Crystals that contain lanthanum screened for a target maximum zone-centre phonon frequency without LO shift

Using VASP with PBEsol, the maximum zone-centre phonon frequency without LO shift was computed candidate by candidate to find which of 15 crystals that contain lanthanum comes to 562.7 cm⁻¹ within 30.0 cm⁻¹. The bulk modulus of each candidate, known from earlier calculations, is listed in the following table.

| candidate | bulk modulus (GPa) |
|---|---|
| LaAg (CsCl type) | 58 |
| LaRu2Si2 (I4/mmm) | 137 |
| LaAlInN3 (P3m1) | 163 |
| SrLa (WC type) | 21 |
| LaTl (CsCl type) | 54 |
| KLaHfO4 (P4/nmm) | 96 |
| LaGe3 (Cu3Au type) | 78 |
| LaAlO3 (R-3c) | 196 |
| LaRu2As2 (I4/mmm) | 116 |
| LaBi (rock salt) | 53 |
| LaH2F (P6/mmm) | 60 |
| K2LaAlTe4 (C2/m) | 29 |
| LaIr2Si2 (I4/mmm) | 166 |
| LaYAl2O6 (Fm-3m) | 212 |
| LaNiSb (half-Heusler) | 89 |

Among crystals that contain lanthanum, a higher bulk modulus has mostly gone with a higher maximum zone-centre phonon frequency without LO shift in earlier results, and the choice of candidates follows this trend.

1. Calculation starts with LaGe3, which gives 186.9 cm⁻¹.
2. Below target. Next is LaRu2Si2, chosen for its higher bulk modulus (137 GPa), with the result 398.5 cm⁻¹.
3. The linear estimate based on the last two results is a bulk modulus of about 183 GPa. Of the candidates not yet calculated, LaAlO3 (196 GPa) lies nearest and yields 755.0 cm⁻¹.
4. Next, LaAlInN3 is chosen, since its bulk modulus of 163 GPa lies nearest to 164 GPa, where a straight line through the last two results meets the target. It gives 575.3 cm⁻¹.

This crystal is therefore the one sought, and the search ends here.